**Finding the biaxial strain in the (0001) plane that gives Ti3CN2 (P-3m1) a target volume per atom**

The search looks for the biaxial strain in the (0001) plane that brings the volume per atom of Ti3CN2 (P-3m1) to 9.905 Å³ within 0.020 Å³, using PBE calculations in VASP. The available settings are -0.8, 0, +0.8 and +1.6 %. Runs at other settings are not possible.

The search starts at 0 % with a result of 9.788 Å³. It is known that stretching a crystal usually gives it more volume. As the value so far is too low, +1.6 % is chosen next and yields 10.011 Å³. A straight line through the last two runs reaches the target at about +0.84 %. The nearest available setting, +0.8 %, gives 9.899 Å³. With this result inside the tolerance, the search for 9.905 Å³ is complete.